Calculations with PET-OMAD-S in UPET 0.3.1 are used to identify which of 14 crystals that contain lanthanum has an elastic constant C11 of 223 GPa, to within 9 GPa. They are done one candidate at a time.

The mean nearest-neighbour distance of each candidate is known from earlier calculations and is listed in the following table.

```
candidate	mean nearest-neighbour distance (Å)
LaAu3 (P4/mmm)	3.1074
LaRu3SiSb (P-6m2)	2.6233
LaIn (CsCl type)	3.3630
KLaTe2 (R-3m)	3.2833
LaB6 (Pm-3m)	1.8620
LaBi3 (Cu3Au type)	3.5088
LaRh3B (Pm-3m)	2.2943
LaAu (CsCl type)	3.2284
LaIr2 (cubic Laves)	2.8638
LaPb3 (Cu3Au type)	3.4684
CaLa (CsCl type)	3.6476
La6MgIn (P4/mmm)	3.5102
LaVO4 (I4_1/amd)	1.8381
LaHg (CsCl type)	3.3229
```

Earlier results for crystals that contain lanthanum show that those with a larger mean nearest-neighbour distance mostly have a lower elastic constant C11. This guides the choice of the next candidate.

The search opens with LaPb3. Its elastic constant C11 is 48 GPa. This is too low, so a crystal with a smaller mean nearest-neighbour distance is chosen next: LaRu3SiSb, with a mean nearest-neighbour distance of 2.6233 Å. It gives 221 GPa. The result falls within the tolerance, and the search among the crystals stops here after two runs.